Among 15 crystals with the half-Heusler structure, a crystal with a longitudinal speed of sound of 4.08 km/s within 0.09 km/s is sought. The longitudinal speed of sound is obtained for one candidate after another from PET-OMat-S calculations in UPET. For each candidate, the mean nearest-neighbour distance is already known from previous calculations and is listed below.

```
candidate  mean nearest-neighbour distance (Å)
ThPtSn                                    2.95
InCuSn                                    2.78
MnAuSi                                    2.60
NiSiGe                                    2.42
LiMgSn                                    2.77
IrMoSi                                    2.54
TiCoP                                     2.36
TbNiSb                                    2.76
AlCuAg                                    2.56
ScNiSb                                    2.64
TiNiGe                                    2.45
ZrPtGe                                    2.69
NiMoSi                                    2.42
TaIrSi                                    2.58
CoMoSi                                    2.40
```

Previous results for crystals with the half-Heusler structure suggest that a larger mean nearest-neighbour distance is mostly accompanied by a lower longitudinal speed of sound. The next candidate is chosen on this basis.

The search begins with InCuSn. Its longitudinal speed of sound is calculated as 3.42 km/s. The result lies below the target, so ZrPtGe is taken next because of its smaller mean nearest-neighbour distance of 2.69 Å. It gives 4.67 km/s. Using a linear estimate from the last two results, the target corresponds to a mean nearest-neighbour distance of about 2.73 Å. TbNiSb is closest with 2.76 Å, and its calculation yields 4.48 km/s. The result lies above the target, so LiMgSn is taken next because of its larger mean nearest-neighbour distance of 2.77 Å. It gives 3.96 km/s. The search is closed without a match. Based on the results obtained and the rule used to guide the search, the desired crystal should have a mean nearest-neighbour distance between 2.76 Å and 2.77 Å, but none of the remaining candidates falls in that range. The closest result was that of LiMgSn, at 3.96 km/s.